Finding a crystal with a wanted maximum zone-centre phonon frequency without LO shift among crystals of the CsCl type

Among 10 crystals of the CsCl type, we want one with a maximum zone-centre phonon frequency without LO shift of 178 cm⁻¹, accepting a deviation of up to 4 cm⁻¹. The candidates are run one by one with SevenNet-0 in SevenNet.

The table below lists the volume per atom of each candidate, taken from earlier calculations.

| candidate | volume per atom (Å³) |
|---|---|
| NbMo | 17.022 |
| NiSn | 16.287 |
| ThLa | 33.616 |
| CuPd | 13.711 |
| TiW | 15.722 |
| ZnCu | 12.977 |
| FePt | 14.341 |
| NiPt | 13.290 |
| FePd | 14.244 |
| FeNi | 11.538 |

A useful guide comes from earlier results for crystals of the CsCl type: where the volume per atom is larger, the maximum zone-centre phonon frequency without LO shift is mostly lower.

Our first calculation was for FePd. Its maximum zone-centre phonon frequency without LO shift is 164 cm⁻¹. This falls short of the target. A candidate with a smaller volume per atom is needed, and ZnCu, with a volume per atom of 12.977 Å³, gives 180 cm⁻¹. With this value inside the tolerance, the search is complete and this crystal is the answer.